To find a formation energy of -2.1247 eV/atom, within 0.0900 eV/atom, among 12 crystals that contain molybdenum, we calculate the formation energy of single candidates in turn, with PBEsol in VASP.

Earlier calculations give the following values of mean nearest-neighbour distance for the candidates.

| candidate | structure | mean nearest-neighbour distance (Å) |
|---|---|---|
| Ti3Al2Mo | P-3m1 | 2.6739 |
| Co3Ru2Mo | P3m1 | 2.4980 |
| Zr2MoC | P6_3/mmc | 2.4421 |
| TaCr2MoN4 | Pmm2 | 2.0912 |
| TiMoN2 | C2/m | 2.1296 |
| CuMo | R-3m | 2.6430 |
| WMoO6 | P2_1/m | 1.8179 |
| Ta4MoC5 | C2/m | 2.1820 |
| AlMoB3 | Cm | 1.9741 |
| Al2Mo3 | P4/mbm | 2.5241 |
| BaCdWMoO8 | I-4 | 1.9121 |
| NbMo3N4 | P2/m | 2.1651 |

A useful guide comes from earlier results for crystals that contain molybdenum. Those with a larger mean nearest-neighbour distance mostly have a higher formation energy, so we pick candidates with this in mind.

The first candidate is CuMo, and its formation energy comes out as 0.3426 eV/atom. The value lies above the target. Moving to a smaller mean nearest-neighbour distance, we calculate BaCdWMoO8, whose mean nearest-neighbour distance is 1.9121 Å, and get -2.2060 eV/atom. This is the crystal we were looking for, and the search ends here after two runs.